Among 8 crystals that contain fluorine, we are looking for a minimum direct gap of 5.130 eV, within 0.100 eV, calculating one candidate after another with optB86b-vdW in VASP 6.6.1. All geometries come from an earlier relaxation with PBEsol. Below is the mean atomic mass for every candidate, known before the search starts.

```
candidate    structure  mean atomic mass (u)
KHF2            I4/mcm                  19.5
Ba2GePbF12        C2/m                  48.9
Ba2TiOF6            Cc                  45.3
Ba2SiGeF12        C2/m                  37.7
Ba2GeSnF12        C2/m                  43.4
CsHClF            Ima2                  47.1
Cd3Br2Cl2F2       Fmmm                  67.3
Na3InF6          Fm-3m                  29.8
```

Earlier results for crystals that contain fluorine show that those with a higher mean atomic mass mostly have a smaller minimum direct gap. We use this to guide the choice. The first candidate is Ba2SiGeF12, and it gives 6.158 eV. That is too high, so we moved to a crystal with a higher mean atomic mass: CsHClF, at 47.1 u. It gives 5.174 eV. So this is the crystal we were looking for, and the search ends after two runs.